Among 10 crystals that contain silicon, one with a density of 3.732 g/cm³, within 0.300 g/cm³, was sought. Candidates were calculated one after another with PBE+rVV10L, using VASP 6.6.1. The candidates are listed below with their known mean atomic mass.

| candidate | structure | mean atomic mass (u) |
|---|---|---|
| Ni3PdSi2Ge2 | Pm | 60.5 |
| CoIr3Si4 | Pm | 93.5 |
| RuSi | CsCl type | 64.6 |
| NbSi2 | fluorite | 49.7 |
| CaAlSi | P-6m2 | 31.7 |
| HfSi5N8 | I-4 | 30.8 |
| Si2Pb | P3m1 | 87.8 |
| Si5GeN8 | I-4 | 23.2 |
| HfSiGe4N8 | R3m | 43.5 |
| IrSi | Pnma | 110.2 |

For crystals that contain silicon, earlier results indicated that the density was mostly higher where the mean atomic mass was higher. This rule guided the search.

For the first candidate, Ni3PdSi2Ge2, the result was 7.375 g/cm³.

The result was too high, so a crystal with a lower mean atomic mass was taken next: HfSi5N8, whose mean atomic mass is 30.8 u. It gave 4.818 g/cm³.

The value lay above the target, so Si5GeN8, with a lower mean atomic mass (23.2 u), followed. It gave 3.857 g/cm³.

The search ended here, since this was the crystal that had been sought.